This experiment determines, with Stillinger-Weber in LAMMPS, the strain along [001] under uniaxial stress at which Cd8Se3S5 (Pm) has a volume per atom within 0.01 Å³ of 25.87 Å³. Calculations can be carried out at the following settings only: -0.5, 0, +0.5 and +1 %.

Run 1, at −0.5 %, gives 25.81 Å³. The current result is too low. It is known that stretching a crystal usually gives it more volume, so the search moves to +0.5 %, where the value is 25.95 Å³. A straight line through the last two runs reaches the target at about −0.07 %. The nearest available setting is 0 %, which gives 25.87 Å³. This meets the target of 25.87 Å³ within the tolerance, and the search stops here.

The table below records every run in the sequence in which it was made.

\begin{tabular}{lr}
\hline
strain (\%) & volume per atom (Å³) \\
\hline
-0.5 & 25.81 \\
0.5 & 25.95 \\
0 & 25.87 \\
\hline
\end{tabular}